We look for the biaxial strain in the (100) plane that brings the volume per atom of Cu3Ag3Sn2 (Pm) to 16.36 Å³, with a tolerance of 0.02 Å³. Each run uses PBEsol in SIESTA. Only the settings -2, -1, 0, +1 and +2 % are available for runs.

You start at -1 % and obtain 16.14 Å³. The current value is too low. From physics we know that stretching a crystal usually gives it more volume, so 0 % is the sensible next choice. It yields 16.24 Å³. Drawing a straight line through the last two results puts the target near +1.2 %. The run at +1 %, the nearest setting, gives 16.36 Å³. That meets the target within the tolerance. The search ends here, after three runs.